The goal is a volume per atom of 14.91 Å³, within 0.04 Å³, for TeO2 (P4_12_12), and the setting we vary is the biaxial strain in the (001) plane. All runs use SCAN+rVV10 in VASP. Runs are only possible at the following settings: 0, +1, +2 and +3 %.

The first run, at 0 %, gives 14.44 Å³. Our current value is too low. Physics points the way here: stretching a crystal usually gives it more volume. Following that, we moved to +1 % and obtained 14.67 Å³. The linear estimate from the last two runs is about +2.0 %. The closest setting we can use is +2 %, which yields 14.91 Å³. The result is within the tolerance, which completes the search after three runs.

For reference, all of these runs are collected here in the order in which they were made.

\begin{tabular}{lr}
\hline
strain (\%) & volume per atom (Å³) \\
\hline
0 & 14.44 \\
1 & 14.67 \\
2 & 14.91 \\
\hline
\end{tabular}